Calculations with r2SCAN, performed in VASP, are used to determine the biaxial strain in the (010) plane at which the strain normal to the plane of Nb2Al3CuRu4 (Amm2) equals 1.43 % to within 0.10 %. Calculations are available only at the following settings: -1.6, -0.8, +0.8 and +1.6 %.

Starting at +1.6 %, one obtains -1.46 %.

The result up to this point is too low. Given that a crystal that is stretched in a plane usually gets thinner across it, the setting -0.8 % is examined next. It gives 0.71 %.

Drawing a straight line through the two most recent points, one expects the target at roughly -1.60 %. The run at -1.6 %, the nearest available setting, gives 1.42 %.

With this result inside the tolerance, the search is complete after three runs.